### Finding the biaxial strain in the (0001) plane for a set band gap in WS2 (P6_3/mmc)

The task is to find the biaxial strain in the (0001) plane that brings the band gap of WS2 (P6_3/mmc) to 0.405 eV, within 0.020 eV. Each run uses PBE+D3(BJ) in GPAW. Only the settings 0, +1.5, +3 and +4.5 % are available for this search.

Starting at 0 %, the calculation gives 0.874 eV. The first result, from a setting at the end of the range, lies above the target. The remaining settings all lie on one side, and the search picks +1.5 % from them. This run returns 0.861 eV. The value moved toward the target without reaching it. A run further on, at +4.5 %, gives 0.404 eV. This lies within the tolerance, so the search stops here. An interpolation between the runs puts the exact value of 0.405 eV near +4.49 %.